Which of 12 crystals that contain scandium has a band gap of 4.310 eV, within 0.100 eV? The band gap is calculated with PBE in VASP 6.6.1, one candidate at a time.

From earlier calculations, the formation energy is available for every candidate. These values are tabulated below.

```
candidate,structure,formation energy (eV/atom)
YSc2Al3N6,Cm,-1.33
Y2Sc3Al3N8,Pmm2,-1.40
ScBiSb2Te4Se2,Pm,-0.49
Sc2Al2Sn,P4/mbm,-0.42
ScFeAu2O4,P-3m1,-1.47
ScAl2GaO6,P-3m1,-2.82
ScNbO4,Pc,-2.99
ScAl6Cu6,Immm,-0.34
Sc3Al2InN6,P4mm,-1.17
Gd2ScAlO6,P4/mmm,-3.14
ScGe4Sn3,Pm-3m,0.04
La2YScO6,R3,-3.50
```

Among crystals that contain scandium, earlier results indicate that a higher formation energy mostly goes with a smaller band gap. The choice of candidates was guided by this. Starting with ScAl2GaO6, a band gap of 3.220 eV is obtained. Below target, hence a candidate with a lower formation energy: La2YScO6 (formation energy -3.50 eV/atom) gives 4.377 eV. The crystal sought is therefore this one. No further candidates were examined.